Runs with PBE in VASP 6.6.1 search for the share of Te replaced by S that brings the lattice parameter c of CdHgTeSe (Pmm2) to 6.09 Å, within 0.02 Å. The available settings are 0, 25, 50, 75 and 100 %, and nothing in between can be run.

A first calculation at 50 % returns 6.25 Å. Too high so far. With a single point the direction is unknown, so 100 % is tried next, giving 6.10 Å. Here the search ends, since the result is within the tolerance.